At what biaxial strain in the (001) plane does the in-plane stress of TiO2 (P4_2/mnm) reach -2.3 GPa, within 0.3 GPa? Calculations with revPBE in the unnamed code are used to answer this. The settings open to calculation are restricted to -1, -0.5, +0.5 and +1 %.

Starting at +0.5 %, one obtains 1.5 GPa. The last value was too high, and more stretching needs more tensile stress. Accordingly, -1 % is tried next and yields -3.2 GPa. A straight line through the last two runs reaches the target at about -0.71 %. The nearest available setting, -0.5 %, gives -1.6 GPa. No available setting meets the target. Settings -1 % and -0.5 % are adjacent and bracket -2.3 GPa, yet both miss it by more than the tolerance. The nearer result, -1.6 GPa, comes from -0.5 %, and a straight line between the two results crosses the target at roughly -0.72 %.